Goal: find the strain along [001] under uniaxial stress at which the volume per atom of AgCl (rock salt) reaches 21.63 Å³, within 0.02 Å³. Calculations with GFN1-xTB in tblite are used to answer this. Only -1.6, -0.8, 0, +0.8 and +1.6 % are available as settings for the runs.

The search starts at -1.6 %, which gives 21.57 Å³. Current result is too low, and stretching a crystal usually gives it more volume. That points to -0.8 %, which comes out at 21.64 Å³. That is within tolerance, so the search stops here. Exactly 21.63 Å³ would correspond to about -0.914 %, interpolated between runs.